Among 9 crystals that contain lanthanum, one with a volume per atom of 11.9 Å³ (tolerance 0.6 Å³) is sought. Candidates are calculated one after the other with SevenNet-l3i5 in SevenNet. To guide the choice, the table below gives the known mean atomic mass of every candidate.

```
candidate          structure  mean atomic mass (u)
La2ScAlO6             P4/mcc                  44.6
NaLaHf2O6              Fm-3m                  61.5
LaScO3      cubic perovskite                  46.4
LaCeTa2Se2              P4mm                 133.1
La2ScGaO6              Fm-3m                  48.8
La2TiPbO6                R-3                  62.9
La2MgMoO6                R-3                  49.4
LaScAlBiO6               I-4                  51.6
La5Sn3              P6_3/mcm                 131.3
```

Earlier results for crystals that contain lanthanum show that those with a higher mean atomic mass mostly have a larger volume per atom. This guides the choice of the next candidate.

A first calculation, for NaLaHf2O6, yields 13.9 Å³.

To bring the value down, we go to a lower mean atomic mass. The candidate La2MgMoO6, at 49.4 u, gives 13.0 Å³.

Since the value is too high, the next candidate is La2ScAlO6, with a lower mean atomic mass of 44.6 u. Its result is 12.3 Å³.

This crystal therefore meets the requirement, which completes the search.